Here 15 crystals of two elements are searched for a bulk modulus of 200.4 GPa, within 10.0 GPa, with one candidate at a time calculated by vdW-DF-C09 in SIESTA.

The table below summarises the volume per atom of the candidates, known from earlier calculations.

```
candidate,volume per atom (Å³)
In2O3 (P-3m1),12.53
BN (P6_3/mmc),8.57
ScAg (CsCl type),19.20
Li3Sb (Fm-3m),17.56
WMo (CsCl type),15.65
SrH2 (Pnma),14.44
PtTe2 (CdI2 type),25.01
HgSe (zinc blende),29.92
Fe3Si (Cu3Au type),11.11
CdCl2 (R-3m),23.93
MoS2 (R-3m),17.01
RhW (WC type),14.65
LaCu (CsCl type),22.39
CuO (rock salt),9.17
ZnO (wurtzite),11.84
```

Since earlier results for crystals of two elements show a larger volume per atom mostly going with a lower bulk modulus, the candidates are chosen accordingly.

The first candidate is ScAg, and its bulk modulus comes out as 96.1 GPa. That is too low, so a crystal with a smaller volume per atom comes next: In2O3, whose volume per atom is 12.53 Å³. It gives 154.3 GPa. The value falls short, so the choice falls on a smaller volume per atom: CuO (9.17 Å³) yields 203.2 GPa. Since this is within the tolerance of the target value, this crystal is the one that was looked for, found after three runs.